Finding the pressure that gives Ca2TiSnO6 (Pmm2) the density we want

Suppose we want the density of Ca2TiSnO6 (Pmm2) to be 4.80 g/cm³, give or take 0.02 g/cm³. What pressure is needed? Calculations with PET-OMAD-S, using UPET, will tell us. Runs are possible at 0, 4, 8 and 16 GPa, and at no other settings in between or beyond these.

At 0 GPa, the first run comes out at 4.54 g/cm³. At the moment the value is too low. It helps to recall that pressure raises the density. Following this, we choose 4 GPa, and the result is 4.69 g/cm³. A straight line through the last two runs reaches the target at about 6.9 GPa. The nearest setting available is 8 GPa, which gives 4.81 g/cm³. This is within the tolerance, so the search ends here.